# Selecting from crystals that contain potassium by volume per atom

Using SevenNet-l3i5 in SevenNet, we calculate the volume per atom of one candidate after another from 17 crystals that contain potassium until one comes within 0.8 Å³ of 10.2 Å³.

The mean atomic mass of each candidate is known already. The values are these:

\begin{tabular}{lrr}
\hline
candidate & structure & mean atomic mass (u) \\
\hline
K4Ag2SbAs & Amm2 & 71 \\
KSiB12 & P4/mmm & 14 \\
KNaMgF4 & I4mm & 23 \\
K3CrF7 & P4/mbm & 27 \\
K2Mg2SbAs & Imma & 54 \\
KMnI3 & P6\_3/mmc & 95 \\
K4TaBiSb2O12 & I4/mmm & 49 \\
KLaIrO4 & I4mm & 62 \\
KCaZrTaO6 & F-43m & 45 \\
KNa2AsO4 & I-42m & 28 \\
KCuH2O2 & Amm2 & 23 \\
K2BiSbO6 & P4/mmm & 50 \\
KZr2BiO6 & Amm2 & 53 \\
KLiTa2O6 & C2 & 50 \\
KLiTe & P4/nmm & 58 \\
KNbF6 & P4\_2/mcm & 31 \\
K2TaSbO6 & P4/mmm & 48 \\
\hline
\end{tabular}

Earlier results for crystals that contain potassium show that those with a higher mean atomic mass mostly have a larger volume per atom. This guides the choice of the next candidate.

1. The first candidate is KLiTe, whose volume per atom comes out as 30.4 Å³.
2. As the result lies above the target, the next choice is KSiB12, with a lower mean atomic mass of 14 u. It gives 10.4 Å³.

This crystal meets the requirement, and the search is complete.